This search looks for the thickness of a film with (001) faces at which the density of states near the Fermi level of VPt2 (Immm) equals 1.31 states/eV per atom within 0.04 states/eV per atom. Each run is a PBE calculation in SIESTA. In this workflow I am limited to the settings 4.2, 8.4, 12.6 and 16.9 Å.

Starting at 12.6 Å, I get 1.18 states/eV per atom.
Since the result is too low and one point does not show the direction, I add a run at 4.2 Å. It yields 1.81 states/eV per atom.
Since the target falls between the values at 4.2 Å and 12.6 Å, I try 8.4 Å next and get 1.32 states/eV per atom.
The value is within the tolerance, which completes the search in three runs.